# Tuning the mean nearest-neighbour distance of PtSe2 (CdI2 type) through the strain along [1-100] under uniaxial stress

The aim is to find the strain along [1-100] under uniaxial stress at which the mean nearest-neighbour distance of PtSe2 (CdI2 type) reaches 2.5186 Å within 0.0008 Å. Each run uses LDA in SIESTA 5.4.2. Only the settings -2.4, -1.2, 0, +1.2 and +2.4 % are available for calculation.

At 0 %, the first run yields 2.5262 Å. The last result was too high. The relevant physical fact is that stretching a crystal usually moves its atoms apart. Accordingly, -2.4 % was chosen next. This run gave 2.5115 Å.

The last two runs, joined by a straight line, point to about -1.2 %. The closest available setting, -1.2 %, gives 2.5183 Å. This result matches the target of 2.5186 Å within the tolerance. The search ends here, after three runs.